## The volume per atom of Cr3Ag2TeS6 (P-62m) as a function of share of S replaced by Se

At which share of S replaced by Se does the volume per atom of Cr3Ag2TeS6 (P-62m) come to 18.955 Å³, to within 0.100 Å³? This question is addressed through PBEsol calculations carried out in VASP 6.6.1. The available settings are limited to 0, 16.7, 66.7, 83.3 and 100 %, and calculations at intermediate values are not possible.

The initial run was made at 83.3 % and produced 18.605 Å³. The value falls short of the target, but from one run it cannot be told which way to go. A second calculation at 16.7 % was carried out for this reason and yielded 16.971 Å³. A linear estimate from the last two results places the target at about 98 %. The run was made at 100 %, the closest setting available, and yielded 19.024 Å³. This lies within the tolerance of the target, and the search is concluded after three runs.